The task is to find, among 10 crystals of space group R3m, one with a density of states near the Fermi level of 0.73 states/eV per atom, give or take 0.02 states/eV per atom. Each candidate is calculated in turn with LDA in SIESTA. These calculations start from structures relaxed with rev-vdW-DF2. The following table lists the known mean atomic mass of each candidate:

| candidate | mean atomic mass (u) |
|---|---|
| MnGa2S4 | 46.1 |
| Sc2GeTe2S2 | 68.8 |
| Si3GeC6 | 22.9 |
| NbSe2 | 83.6 |
| Si3PbC6 | 36.4 |
| Pt2Si3Sn2C3 | 74.8 |
| Si3SnC6 | 27.5 |
| TaSe2 | 113.0 |
| Ti2Si3Sn2C3 | 45.3 |
| AlCuPBr | 50.4 |

Among crystals of space group R3m, a higher mean atomic mass usually goes with a higher density of states near the Fermi level. The search uses this as a guide.

The first calculation is for Si3SnC6. It yields 0.21 states/eV per atom.

The result falls short. We turn to a crystal with a higher mean atomic mass: NbSe2, at 83.6 u. Its result is 0.72 states/eV per atom.

That result is close enough to the target of 0.73 states/eV per atom. The search ends with this crystal.